# Finding the uniaxial strain along z that gives ZnSe (zinc blende) a wanted volume per atom

The aim is to find the uniaxial strain along z at which ZnSe (zinc blende) has a volume per atom of 22.09 Å³, to within 0.04 Å³. Runs are made with PBEsol in the unnamed plane-wave code. Only the following settings can be run: -3, -2.5, -2, -1.5, -1, -0.5, 0, +0.5, +1, +2, +2.5 and +3 %.

Starting at 0 %, the value comes out as 22.35 Å³. So far the result is too high. From physics we know that stretching a crystal usually gives it more volume. Following that, the next run is at −1.5 %, which gives 22.01 Å³.

A straight line through the last two runs reaches the target at about −1.15 %. The nearest available setting is −1 %, which gives 22.12 Å³. Since this lies within the tolerance, the setting is accepted and the search ends.